### Minimum direct gap among crystals that contain zinc

We looked for a crystal among 15 crystals that contain zinc whose minimum direct gap is 0.29 eV, with a tolerance of 0.07 eV. Each candidate was calculated in turn with PW91 in GPAW 26.7.0. For the crystal structures we relied on a previous relaxation done with r2SCAN. We already have the mean atomic mass for all candidates. It is given in the following table.

```
candidate          mean atomic mass (u)
ZnCdHgTe3 (Cm)                    126.9
Mg3Zn5O8 (Pm)                      33.0
Zn2PbTe2Se (Imm2)                 112.0
ZnCd3Te4 (Cm)                     114.1
ZnCdHgS3 (Cm)                      79.1
ZnSiN2 (P3m1)                      30.4
ZnAg2GeS4 (I-42m)                  60.2
Zn2BeSeS2 (P3m1)                   47.1
V2ZnO6 (C2/m)                      29.3
ZnAg2SiS4 (I-42m)                  54.7
ZnAg2SnS4 (I-42m)                  66.0
MgZnSi2As4 (I-4)                   55.7
Zn2TeSe (P3m1)                     84.3
ZnBeHgTe3 (Cm)                    109.6
Zn2SeS (P3m1)                      60.4
```

To pick candidates, we used a trend from earlier results for crystals that contain zinc. There, a higher mean atomic mass mostly comes with a smaller minimum direct gap.

1. For ZnCdHgS3, our first candidate, we get a minimum direct gap of 0.69 eV.
2. This is too high, so next we tried a crystal with a higher mean atomic mass: Zn2PbTe2Se, whose mean atomic mass is 112.0 u. It gives 1.14 eV.
3. The result for Zn2PbTe2Se is further from the target than before, which the rule of thumb did not predict. The mean atomic mass is only part of the story, and the search goes on. Since the result is too high, the next candidate has a higher mean atomic mass. ZnCdHgTe3 (126.9 u) gives 0.26 eV.

This matches 0.29 eV within the tolerance, so the search is over.